**Crystals that contain scandium: screening for a given volume per atom**

I looked for a crystal among 16 crystals that contain scandium with a volume per atom of 15.7 Å³, give or take 0.7 Å³. Each candidate was calculated in turn with LDA in CP2K.

For each candidate the mean atomic mass is already known and given here.

| candidate | structure | mean atomic mass (u) |
|---|---|---|
| ScNi6Te2C2 | Pm | 61.49 |
| ScInSiGeO7 | P1 | 33.86 |
| ScIn2BiP2 | P-6m2 | 90.92 |
| ScZnInO4 | R3m | 41.31 |
| ScAlO3 | cubic perovskite | 23.99 |
| Sc3NO3 | R-3m | 28.12 |
| ScIn2AsP2 | P-6m2 | 68.58 |
| ScInCu2O4 | C2/m | 43.86 |
| Sc2Al3BN6 | P3m1 | 22.14 |
| ScAl2InSe6 | Cm | 68.76 |
| Y2Sc5N7 | R-3m | 35.76 |
| ScSb3Te5Se | Cm | 112.72 |
| Sc3GaN4 | P-43m | 32.58 |
| ScCuAs2 | P4/nmm | 64.59 |
| NaSc2FeO6 | R-3 | 26.47 |
| Y2ScInN4 | P2/m | 49.20 |

For crystals that contain scandium, earlier results point to a pattern: a higher mean atomic mass usually comes with a larger volume per atom. That is what I went by here.

The first candidate is ScIn2BiP2, and its volume per atom comes out as 28.4 Å³. Since the result is above the target, I picked ScInCu2O4, with a lower mean atomic mass of 43.86 u. Its result is 12.9 Å³. The linear estimate from the last two points gives a mean atomic mass of about 52.36 u. Of the remaining crystals, Y2ScInN4 comes closest at 49.20 u, with 12.8 Å³. Y2ScInN4 broke the rule of thumb, moving away from the target, so mean atomic mass is only a rough guide. The search continued. Since the result is below the target, I picked ScNi6Te2C2, with a higher mean atomic mass of 61.49 u. Its result is 13.8 Å³. To bring the value up I chose ScIn2AsP2, with a higher mean atomic mass (68.58 u). It gives 26.5 Å³. Drawing a straight line through the last two results points to a mean atomic mass near 62.55 u. I ran ScCuAs2, with 64.59 u, and got 15.9 Å³. That matches the target of 15.7 Å³ within the tolerance, so this crystal is the one, found after six runs.